### Screening of films that contain zinc for a prescribed surface energy

Which of 9 films that contain zinc has a surface energy of 0.33 J/m², within 0.04 J/m²? Candidates are calculated one after another with r2SCAN in the unnamed code.

Earlier calculations give the following values of mean nearest-neighbour distance for the candidates.

```
candidate,crystal structure,film,mean nearest-neighbour distance (Å)
ZnSb(001),Pbca,12.1 Å,2.60
Zn2CdHg2Te5(010),Imm2,6.7 Å,2.71
MgZn2Hg2Te5(100),I-4m2,4.5 Å,2.65
ZnCdO2(11-20),P3m1,10.1 Å,1.98
ZnAl4As4Se(11-20),R3m,8.0 Å,2.41
Mg2Zn3CdO6(10-10),P31m,9.9 Å,1.94
ZnSnSbAs(11-20),R3m,4.3 Å,2.52
MgZn2O3(010),Imm2,4.9 Å,1.88
ZnBe3Te2S2(11-20),R3m,7.7 Å,2.21
```

Earlier results for films that contain zinc show that those with a larger mean nearest-neighbour distance mostly have a lower surface energy. This is used to guide the choice of candidates. For MgZn2O3(010), the first candidate, the surface energy comes out as 1.20 J/m². This is too high, so a crystal with a larger mean nearest-neighbour distance is taken next: ZnSb(001), with 2.60 Å. It gives 0.36 J/m². The crystal sought is thus identified after two runs.